Tuning the volume per atom of AlGaInN3 (P3m1) by pressure

To determine the pressure that gives AlGaInN3 (P3m1) a volume per atom of 12.31 Å³ (within 0.02 Å³), I performed calculations with PET-OMat-S in UPET. Calculations are available only at the following settings: 0, 1.5, 3 and 6 GPa.

The run at 0 GPa, with which I began, gives 12.75 Å³.

The value so far is too high. Since pressure lowers the volume per atom, I move to 1.5 GPa, which gives 12.63 Å³.

The straight line through the previous two results meets the target near 5.5 GPa. I chose 6 GPa as the closest setting and obtained 12.30 Å³.

This lies within the tolerance of the target, so I end the search here, after three runs.